**Surface energy search among films with (11-20) faces**

Search among 11 films with (11-20) faces for a surface energy of 0.739 J/m² (tolerance 0.030 J/m²). Each candidate run separately, PET-MAD-S 1.6 in UPET 0.3.1.

From earlier calculations, mean nearest-neighbour distance is already available for each candidate:

| candidate | crystal structure | film | mean nearest-neighbour distance (Å) |
|---|---|---|---|
| Li4NCl(11-20) | R-3m | 5.4 Å | 1.9917 |
| Ga2AsP(11-20) | R3m | 7.8 Å | 2.3617 |
| Sn2PbS3(11-20) | P-3m1 | 8.2 Å | 2.6461 |
| AlGaSbP(11-20) | P3m1 | 8.2 Å | 2.4183 |
| Ti2N(11-20) | R-3m | 7.5 Å | 2.0034 |
| Hg3TeS2(11-20) | P3m1 | 8.8 Å | 2.5442 |
| Al2SbP(11-20) | P3m1 | 6.1 Å | 2.4112 |
| In2CS(11-20) | P3m1 | 7.6 Å | 2.2404 |
| AlGa4Sb5(11-20) | R3m | 6.5 Å | 2.6423 |
| ZnSiBi2(11-20) | R3m | 6.8 Å | 2.6407 |
| MgPbSeS(11-20) | R3m | 4.0 Å | 2.5348 |

Among films with (11-20) faces, those with a larger mean nearest-neighbour distance have mostly had a lower surface energy in earlier results, so the search uses mean nearest-neighbour distance as a guide.

Start with Hg3TeS2(11-20): 0.139 J/m². Below target, so smaller mean nearest-neighbour distance next: Al2SbP(11-20), mean nearest-neighbour distance 2.4112 Å, gives 0.624 J/m². Linear estimate puts the mean nearest-neighbour distance at about 2.3797 Å, so Ga2AsP(11-20) (2.3617 Å) is next. It gives 0.744 J/m². This crystal fits. No further candidates checked.